This section seeks the strain along [111] under uniaxial stress that brings the product of resistivity and mean free path of HfN (rock salt) to 6.741 ×10⁻¹⁶ Ω m², within 0.008 ×10⁻¹⁶ Ω m². The calculations are done with r2SCAN in the unnamed plane-wave code. Only the settings -0.8, 0, +0.8 and +1.6 % were available for the runs.

Starting at 0 %, the calculation gives 6.600 ×10⁻¹⁶ Ω m². One run does not reveal in which direction a higher value lies, so a second run is made at +0.8 %. The result is 6.660 ×10⁻¹⁶ Ω m². The last two runs, joined by a straight line, place the target at about +1.88 %. At +1.6 %, the nearest setting to that, the result is 6.746 ×10⁻¹⁶ Ω m². The run at +1.6 %, with 6.746 ×10⁻¹⁶ Ω m², meets the target of 6.741 ×10⁻¹⁶ Ω m². In all, three runs were needed.